The search looks among 13 crystals that contain nitrogen for one with a Young's modulus of 313.9 GPa, within 10.0 GPa. Candidates are calculated one by one with PET-MAD-S 1.6+D3(BJ) in UPET 0.3.1. The table lists the formation energy of each candidate from earlier calculations.

| candidate | formation energy (eV/atom) |
|---|---|
| AlGa2In3N6 (Cm) | -0.541 |
| Sc4AlGaN6 (Pmmm) | -1.779 |
| YScN2 (P-1) | -2.123 |
| YGaIn2N4 (Cm) | -0.622 |
| YSc4N5 (I4/m) | -2.219 |
| HfSi2Ge3N8 (C2) | -0.767 |
| Y2Sc5N7 (C2/m) | -2.196 |
| Sn2BrN (Pmn2_1) | -0.216 |
| YSc2InN4 (Cmme) | -1.633 |
| YScAl4N6 (Pm) | -1.531 |
| Hf3Ge3N8 (C2) | -0.957 |
| HgH4C3Br2N (P-1) | -0.269 |
| Al2Ga3InN6 (P1) | -0.926 |

For crystals that contain nitrogen, earlier results link the formation energy to the Young's modulus: where the formation energy is higher, the Young's modulus is mostly lower. The choice of candidates follows this.

The first candidate is Al2Ga3InN6, with a Young's modulus of 267.9 GPa.

With the value too low, the next candidate is Hf3Ge3N8, with a lower formation energy (-0.957 eV/atom). It yields 109.8 GPa.

Contrary to the rule, Hf3Ge3N8 leads away from the target. The formation energy alone does not decide the outcome, and the search continues. With the value too low, the next candidate is YSc4N5, with a lower formation energy (-2.219 eV/atom). It yields 368.3 GPa.

Linear estimation places the target at a formation energy near -1.953 eV/atom. Among the candidates left, YScN2 lies nearest, at -2.123 eV/atom, and its result is 321.8 GPa.

The search ends with this crystal, which meets the target of 313.9 GPa after four runs.